## Target formation energy among crystals that contain indium

Using r2SCAN in the unnamed code, we look through 10 crystals that contain indium one by one for a formation energy of −1.3344 eV/atom, within 0.0600 eV/atom.

From previous calculations, the mean nearest-neighbour distance of each candidate is as follows.

```
candidate    structure  mean nearest-neighbour distance (Å)
Ga2InAs2P         P3m1                                 2.46
MnInCu4         P6_3mc                                 2.56
In5AsP3N           R3m                                 2.45
Al4GaIn7N12       P3m1                                 2.00
Ti12In2TlSn      P-6m2                                 2.92
In6SbP5           P3m1                                 2.58
In3Sn             C2/m                                 3.27
InCdAgSe3           Cm                                 2.60
ScGa2InO6           P1                                 1.93
Be3In            P-6m2                                 2.39
```

The choice is guided by earlier results for crystals that contain indium, in which candidates with a larger mean nearest-neighbour distance mostly have a higher formation energy. We start with Ga2InAs2P, which gives −0.4062 eV/atom. Since the value is too high, a crystal with a smaller mean nearest-neighbour distance comes next. That is Al4GaIn7N12, at 2.00 Å, and it yields −0.5371 eV/atom. This is above the target, so we move to a crystal with a smaller mean nearest-neighbour distance, namely ScGa2InO6 (1.93 Å), which gives −2.3523 eV/atom. The results gathered so far, together with the search rule, narrow the mean nearest-neighbour distance of the wanted crystal to between 1.93 Å and 2.00 Å. As there are no untried candidates in that range, the search ends here. The closest we got was Al4GaIn7N12's value of −0.5371 eV/atom.